Task: tune the strain along [0001] under uniaxial stress until Ni3Sn2S2 (R-3m) has a density of 7.217 g/cm³, within 0.005 g/cm³. All runs are PBEsol in the unnamed plane-wave code. The available settings are limited to -2.4, -1.2, 0, +1.2 and +2.4 %, and the answer must be sought among these.

The first run, at +2.4 %, gives 7.109 g/cm³. The value so far is too low. Since stretching a crystal usually lowers its density, the next run uses +1.2 %, which gives 7.140 g/cm³.

The last step helped but didn't reach the target. Next, -1.2 %, with 7.193 g/cm³. From a straight line through the two latest results, the target should be near -2.3 %. At -2.4 %, the closest option, the result is 7.214 g/cm³. That is within the tolerance, so the search stops here after four runs.